### Selecting a crystal by minimum direct gap from a set of crystals that contain rubidium

Consider 8 crystals that contain rubidium. Using rSCAN in GPAW, we calculate the minimum direct gap candidate by candidate until one reaches 6.35 eV within 0.20 eV.

From earlier calculations we have the volume per atom for each candidate. These values are shown below.

\begin{tabular}{lr}
\hline
candidate & volume per atom (Å³) \\
\hline
RbI (rock salt) & 50.7 \\
RbCdF3 (cubic perovskite) & 17.1 \\
Rb2S (antifluorite) & 39.0 \\
RbCaF3 (cubic perovskite) & 17.5 \\
RbF (rock salt) & 22.1 \\
Rb2TeBr6 (Fm-3m) & 35.4 \\
RbZnF3 (cubic perovskite) & 13.7 \\
Rb2Te (antifluorite) & 52.2 \\
\hline
\end{tabular}

For crystals that contain rubidium, earlier results indicate that volume per atom and minimum direct gap mostly run against each other. A larger volume per atom tends to mean a smaller value of minimum direct gap, and we let this steer the search.

Beginning with Rb2S, we find 2.68 eV.

This is too low, so we turn to a crystal with a smaller volume per atom: RbZnF3, whose volume per atom is 13.7 Å³. It gives 6.26 eV.

The result meets the condition, so this is the crystal sought, found after two runs.